## Finding the biaxial strain in the (0001) plane that gives NaRhO2 (R-3m) a wanted density

Question: at what biaxial strain in the (0001) plane is the density of NaRhO2 (R-3m) equal to 5.97 g/cm³, within 0.02 g/cm³? Method: PBEsol calculations with SIESTA. Keep in mind that runs can be done at -3, -1.5, 0, +1.5 and +3 % and nowhere in between.

The search begins at 0 %, which gives 6.07 g/cm³. So far the result is too high. We know that stretching a crystal usually lowers its density, so we move to +1.5 % and get 5.97 g/cm³. This is within the tolerance, so the search stops here.